Which pressure gives Cu2O (Pn-3m) a mean nearest-neighbour distance of 1.7739 Å, within 0.0030 Å? Runs with PBEsol in VASP settle it. The available settings are 0, 4, 8, 12 and 16 GPa, and no others can be run.

First run: 0 GPa, result 1.8325 Å. 4 GPa comes next, because pressure usually brings the atoms closer together and the value so far is too high. It gives 1.8152 Å. A straight line through the last two runs reaches the target at about 13.5 GPa. The nearest available setting is 12 GPa, which gives 1.7861 Å. By a straight line through the last two points, the target lies at about 15.4 GPa. 16 GPa is the nearest setting and gives 1.7738 Å. This is within the tolerance of the target, so the search ends.